## Which biaxial strain in the (001) plane gives SiSn3O8 (Immm) the band gap we want?

Using rSCAN in VASP, I look for the biaxial strain in the (001) plane at which the band gap of SiSn3O8 (Immm) equals 1.725 eV, within 0.030 eV. All calculations start from structures relaxed with another method, PBEsol. Keep in mind that the calculations cover just 0, +0.75, +1.5 and +2.25 %. Values in between were not computed.

I start at +0.75 % and get 1.932 eV.

Too high, but from one point I do not know which way to move. A second run at +1.5 % gives 1.787 eV.

The direction is right but the step was not large enough. I continue to +2.25 % and obtain 1.641 eV.

No setting reaches the target within the tolerance. The neighbouring settings +1.5 % and +2.25 % give results on either side of 1.725 eV, but neither is close enough. The closest is +1.5 %, with 1.787 eV. A straight line between the two results reaches 1.725 eV at about +1.82 %.

The table below lists all the runs I have just described, in the order in which I made them.

```
strain (%),band gap (eV)
0.75,1.932
1.5,1.787
2.25,1.641
```